# Finding the strain along [0001] under uniaxial stress that gives Zr5Hf3N8 (P-6m2) its target transverse strain

At which strain along [0001] under uniaxial stress does the transverse strain of Zr5Hf3N8 (P-6m2) come to 0.15 %, within 0.03 %? We answer this with PET-OMAD-S runs in UPET. The only settings we can calculate are -1.5, -0.75, +0.75 and +1.5 %.

The run at −1.5 % gives 0.31 %.

The current value is too high. Because a crystal that is stretched in one direction usually shrinks across it, the search continues with +0.75 % and gets −0.14 %.

A straight line through the last two runs reaches the target at about −0.70 %. The nearest available setting is −0.75 %, and it gives 0.16 %.

That lies close enough to 0.15 %, and the search ends after three runs.